Finding a crystal with a set density among crystals that contain niobium

This brief looks among 13 crystals that contain niobium for one with a density of 9.8 g/cm³, with a tolerance of 0.2 g/cm³. Runs use PBEsol in VASP, one candidate at a time. The table shows the mean atomic mass, which is known for all candidates.

| candidate | mean atomic mass (u) |
|---|---|
| ZrNbSi4 (P2/c) | 49 |
| NbVWSi6 (Fmm2) | 55 |
| ZrNbMo2N4 (Cmmm) | 54 |
| NbMo3 (Pm-3n) | 95 |
| Hf2NbVO8 (C222) | 52 |
| Nb3Al2Mo3 (Pmm2) | 78 |
| LiNbF6 (R-3) | 27 |
| Hf2Nb2SiN5 (Immm) | 64 |
| ZrNb6N7 (R-3m) | 53 |
| Ti3NbN4 (Cmmm) | 37 |
| Zr2HfNb2N5 (Immm) | 62 |
| NbIn2Ni9 (P4/mmm) | 71 |
| NbRuW2O8 (Cmmm) | 57 |

For crystals that contain niobium, earlier results show mean atomic mass and density mostly rising together: a higher mean atomic mass usually means a higher density. I pick candidates accordingly.

I start with ZrNbSi4, which gives 5.4 g/cm³.

Since the value falls short, I move to a higher mean atomic mass and choose NbMo3 (95 u). The result is 9.8 g/cm³.

This is the crystal I was looking for, so the search ends here.